## Crystals of two elements: selection by mean nearest-neighbour distance

Calculations with PBE in GPAW 26.7.0, made for one candidate at a time, are used to identify which of 10 crystals of two elements has a mean nearest-neighbour distance of 2.6467 Å, within 0.0300 Å. Known values of the mean atomic mass for all candidates appear in the table below.

```
candidate    structure  mean atomic mass (u)
SnO        zinc blende                  67.4
TiSn           WC type                  83.3
TlBr         rock salt                 142.1
FeNi3       Cu3Au type                  58.0
NbAl              Cmmm                  59.9
Nb3Sn       Cu3Au type                  99.4
GePb2         fluorite                 162.3
PbC3             P-4m2                  60.8
GaTe         rock salt                  98.7
NbAl2             Fddd                  49.0
```

Earlier results for crystals of two elements show that those with a higher mean atomic mass mostly have a larger mean nearest-neighbour distance, and this guides the choice. First in line is SnO. Its calculated mean nearest-neighbour distance is 2.3664 Å. The value is below the target. Moving to a higher mean atomic mass, the search turns to GaTe (98.7 u), which gives 2.9503 Å. According to a linear estimate from the last two results, the target corresponds to a mean atomic mass of about 82.4 u. The nearest remaining candidate is TiSn, at 83.3 u, which yields 2.7754 Å. The search ended without a match. Based on the results gathered and the rule that guided the search, the wanted crystal was expected to have a mean atomic mass between 67.4 u and 83.3 u, yet none of the untried candidates fell within that range. The closest result was that of TiSn, at 2.7754 Å.